The goal is a volume per atom of 13.790 Å³ for IrRu3 (Imm2), within 0.030 Å³. The setting varied is the biaxial strain in the (100) plane. Calculations use PBE in SIESTA 5.4.2. Only the settings -1.6, -0.8, 0, +0.8 and +1.6 % are available for runs.

The first run is at +0.8 %. It gives 14.099 Å³. The value so far is too high. Since stretching a crystal usually gives it more volume, the next setting is taken from the side this points to. That setting is 0 %. It gives 13.945 Å³. The last two results define a straight line. This line meets the target at about -0.81 %. The next run uses the nearest setting, -0.8 %, and gives 13.796 Å³. The result matches the target of 13.790 Å³ within the tolerance. No further runs are needed.